The task is to find the number of layers at which Ga2TeSe (P3m1) has a minimum direct gap of 1.38 eV, within 0.04 eV, using HSE06@PBE in GPAW. Relaxation of the crystal structures was done first, with PBE+D3(BJ). Calculations are available only at the following settings: 1, 2, 3 and 4 layers.

Starting at 4 layers, the value comes out as 1.22 eV. Because the first setting lay at the limit of the range and the value came out too low, only one side is left to search. The run at 2 layers gives 1.67 eV.

With the target between the values at 2 layers and 4 layers, the search moves to 3 layers, which gives 1.40 eV. The result meets the target of 1.38 eV within the tolerance, so no further run is needed. The search took three runs.

The runs described above are listed below in the order in which they were made.

\begin{tabular}{lr}
\hline
layers & minimum direct gap (eV) \\
\hline
4 & 1.22 \\
2 & 1.67 \\
3 & 1.40 \\
\hline
\end{tabular}